Determination of the pressure that gives AgBr (rock salt) a prescribed mean nearest-neighbour distance

The aim is to establish the pressure for which the mean nearest-neighbour distance of AgBr (rock salt) lies within 0.005 Å of 2.840 Å. To this end, runs at several settings were made with r2SCAN in VASP 6.6.1. Calculations can be performed only at the following settings: 0, 1.5, 3 and 6 GPa.

A first calculation at 0 GPa yields 2.891 Å. The value obtained so far is too high. Since pressure usually brings the atoms closer together, the next run is made at 1.5 GPa, which gives 2.863 Å. Drawing a straight line through the two most recent results, one expects the target at roughly 2.7 GPa. At 3 GPa, the nearest setting to this, the value is 2.838 Å. It agrees with the target of 2.840 Å within the tolerance, which concludes the search.

For reference, every run is collected below in the order of execution.

```
pressure (GPa)  mean nearest-neighbour distance (Å)
0                                             2.891
1.5                                           2.863
3                                             2.838
```